We screen 8 crystals of space group Cm for a mean nearest-neighbour distance of 2.1799 Å, allowing 0.0300 Å, with sequential PBEsol calculations in VASP 6.6.1.

For every candidate, the mean atomic mass is already known and appears in the table below.

```
candidate   mean atomic mass (u)
Ge3PbTe4                  116.94
Zn10TeSe8S                 72.26
Sc4TiPN4                   31.47
Bi3SbTe5Se                146.57
Li2Mn3Te4                  76.57
Sc4AsN3                    37.10
AlGa4P2N3                  40.98
TaW3Si6Ge2                 87.19
```

In earlier results for crystals of space group Cm, crystals with a higher mean atomic mass mostly show a larger mean nearest-neighbour distance. The search relies on this trend.

Our first calculation, for Ge3PbTe4, gives 2.8781 Å. A lower mean atomic mass should lower the result, so we calculate Sc4AsN3, with 37.10 u, and find 2.1531 Å. The value matches the target of 2.1799 Å within the tolerance, so this crystal ends the search after two runs.